Using UPET with PET-OMat-S, the search determines the strain along [0001] under uniaxial stress at which the density of SiGe (P-3m1) equals 3.852 g/cm³, within a tolerance of 0.006 g/cm³. Runs are possible only at the following settings: -4.5, -3, -1.5 and 0 %.

Starting at 0 %, the workflow obtains 3.809 g/cm³. It is known that stretching a crystal usually lowers its density. With the value so far too low, the workflow continues on the side this indicates and calculates −1.5 %, which yields 3.850 g/cm³. With this, the target of 3.852 g/cm³ is met within the tolerance, and no further runs are needed.